We want the pressure at which SrNbSeO2 (P4/mmm) has a density of 5.89 g/cm³, give or take 0.03 g/cm³. To find it we run AM05 calculations with VASP. We're limited here, because the only settings available for a run are 0, 5, 10 and 15 GPa.

First we try 10 GPa. That gives 6.07 g/cm³. What we have so far is too high. Physics helps here: pressure raises the density. Following that, the next setting is 0 GPa, and it gives 5.64 g/cm³. The linear estimate from the last two runs is about 5.8 GPa. We take 5 GPa, as close as we can get, which gives 5.87 g/cm³. That result is within the tolerance, and the search ends.